Among 11 crystals of three elements, one with a maximum zone-centre phonon frequency without LO shift of 310 cm⁻¹ (tolerance 20 cm⁻¹) is wanted. Candidates are calculated singly with PET-OMAD-S in UPET 0.3.1. Known values of volume per atom from earlier calculations are collected here for all candidates.

\begin{tabular}{lrr}
\hline
candidate & structure & volume per atom (Å³) \\
\hline
ScTaO4 & P2/c & 11.55 \\
Hf2TaC3 & C2/m & 11.73 \\
W3MoO12 & Pmm2 & 13.92 \\
Y3AlC & Pm-3m & 22.64 \\
Sc3TlB & Pm-3m & 19.82 \\
Al2CdPd & Heusler & 16.13 \\
ZrSnS4 & Imma & 22.93 \\
Rb3Ag3Bi2 & P-6m2 & 34.00 \\
InAgS2 & P3m1 & 24.16 \\
CuPS2 & Amm2 & 15.39 \\
Y2BiO2 & I4/mmm & 19.63 \\
\hline
\end{tabular}

Among crystals of three elements, a larger volume per atom has mostly gone with a lower maximum zone-centre phonon frequency without LO shift in earlier results. The search uses this to pick candidates.

First, Y3AlC is calculated, giving a maximum zone-centre phonon frequency without LO shift of 346 cm⁻¹. Above the target, so the search turns to a larger volume per atom. ZrSnS4, at 22.93 Å³, yields 328 cm⁻¹. It is the crystal that was looked for, found after two runs.